A crystal with a shear modulus of 56.8 GPa, within 4.0 GPa, was sought among 8 crystals of space group I-4m2 that contain carbon. The shear modulus was calculated for one candidate after another with PET-OMAD-S in UPET 0.3.1.

For each candidate the volume per atom was known beforehand from earlier calculations, as shown in the following table.

| candidate | volume per atom (Å³) |
|---|---|
| TiTaNb2C4 | 10.73 |
| Hf4CN2 | 13.29 |
| Ge2SnPb2C | 25.84 |
| Si4SnC5 | 11.33 |
| Ta3WSi4C8 | 12.02 |
| TiTa2NbC4 | 10.71 |
| Hf2Ti2CN | 14.31 |
| Si9C | 17.77 |

For crystals of space group I-4m2 that contain carbon, a larger volume per atom has been found in earlier results to go mostly with a lower shear modulus. The choice was guided by this.

1. A value of 21.0 GPa was obtained for Ge2SnPb2C, the first candidate.
2. Too low a result was obtained, and the next candidate, Si9C, was picked for its smaller volume per atom of 17.77 Å³. Its result is 57.8 GPa.

This crystal is therefore the one that was looked for, and the search was ended there.